The question for Ge2CO6 (C222) is which pressure gives a minimum direct gap of 3.43 eV within 0.01 eV. Runs with AM05 in VASP settle it. We can run the calculation at 0, 2.5, 5 and 7.5 GPa, but not at any other setting.

The search begins at 0 GPa, which gives 3.15 eV. Run one was made at the edge of the available settings. Its value was too low, which leaves settings on one side only. Setting 2.5 GPa comes next and gives 3.28 eV. A straight line through the last two runs reaches the target at about 5.4 GPa. The nearest available setting is 5 GPa, which gives 3.39 eV. The last step went the right way but not far enough, so we continue to 7.5 GPa. It gives 3.44 eV. This is within the tolerance, so the search stops here.